Selecting a crystal from films with (100) faces by its ionisation energy

Among 14 films with (100) faces, the workflow searches for one with an ionisation energy of 7.377 eV within 0.100 eV. The ionisation energy is obtained from PBEsol calculations in VASP, one candidate at a time. The following table gives the band gap of the candidates, as obtained in earlier calculations.

```
candidate	crystal structure	film	band gap (eV)
YAgTe2(100)	P-42_1m	13.8 Å	0.84
GePbSeS(100)	Pmn2_1	8.1 Å	0.85
LiAlBr4(100)	Cmmm	8.4 Å	1.48
NaInTeSe(100)	C2/m	4.0 Å	2.12
Be4CdSe5(100)	I-4m2	3.7 Å	2.15
Mg4HgTe5(100)	I-4	10.2 Å	1.54
Si5Sn(100)	I-4m2	7.9 Å, H-capped	0.75
Al2Ga3As2P3(100)	Imm2	3.9 Å	1.75
YSc2In3N6(100)	C2/m	20.9 Å	1.43
BiVO4(100)	I4_1/amd	7.3 Å	3.03
LaInO3(100)	Pnma	11.9 Å	2.25
YPO4(100)	–	10 Å, O at the surface	4.99
Ga3In2SbAs4(100)	I-4m2	8.4 Å	0.53
BaCdSbF(100)	P4/nmm	9.1 Å	0.81
```

Earlier results for films with (100) faces show that those with a larger band gap mostly have a higher ionisation energy. The next candidate is chosen with this in mind.

The first candidate is YAgTe2(100), with a calculated ionisation energy of 5.357 eV. The last result falls short of the target, so BiVO4(100) is calculated next, with a larger band gap of 3.03 eV. It gives 7.446 eV. The search is complete after two runs, because this crystal matches the target within the tolerance.